**Picking one of the crystals that contain lead by its volume per atom**

Which of 14 crystals that contain lead has a volume per atom of 11.9 Å³, within 0.7 Å³? The volume per atom is calculated with PET-OMAD-S in UPET 0.3.1, one candidate at a time.

Each candidate's mean atomic mass is known beforehand:

| candidate | structure | mean atomic mass (u) |
|---|---|---|
| PbBi | R-3m | 208.1 |
| LaAgPb5 | P4/mmm | 183.3 |
| GePb3C2 | Cmc2_1 | 119.7 |
| PbBr2 | Pnma | 122.3 |
| TaPb2AsO6 | Amm2 | 76.6 |
| YCu2Pb | Heusler | 105.8 |
| Hf2W2PbS6 | P4/mmm | 102.2 |
| Ge2SnPb | P3m1 | 117.8 |
| CdPb2H6 | I4/mmm | 59.2 |
| ScTaPb4 | F222 | 175.8 |
| CsPbI2Cl | Pmmm | 125.9 |
| SnPb4S5 | I4/mmm | 110.8 |
| SiPb2C | P-4m2 | 113.6 |
| Cd3PbS4 | R3m | 84.1 |

Earlier results for crystals that contain lead show that those with a higher mean atomic mass mostly have a larger volume per atom. This guides the choice of the next candidate.

For GePb3C2, the first candidate, the result is 21.9 Å³.

Above the target. Next is TaPb2AsO6, with a mean atomic mass of 76.6 u, which is lower. The calculation gives 14.6 Å³.

The linear estimate from the last two results is a mean atomic mass of about 60.7 u. The closest remaining candidate is CdPb2H6 (59.2 u). It gives 12.2 Å³.

This crystal is the one that was looked for, so the search stops here.